Adjusting pressure to reach a target lattice parameter c in CdSe (wurtzite)

Target for this search: a lattice parameter c of 6.76 Å for CdSe (wurtzite), within 0.01 Å, set by choosing the pressure. The runs are done with Stillinger-Weber in LAMMPS 22 Jul 2025. At present, the calculations can be carried out at 0, 2, 4, 6 and 8 GPa only.

Starting at 0 GPa, the calculation gives 6.99 Å. At present the value is too high. Physics tells us that pressure usually shortens the lattice parameters, so 4 GPa comes next. Its result is 6.83 Å. The linear estimate through the last two points is about 5.8 GPa. At 6 GPa, the nearest setting available, the result is 6.76 Å. That is close enough to 6.76 Å, and the search stops after three runs.

Below, the runs described in this report are given in the order in which they were performed.

| pressure (GPa) | c (Å) |
|---|---|
| 0 | 6.99 |
| 4 | 6.83 |
| 6 | 6.76 |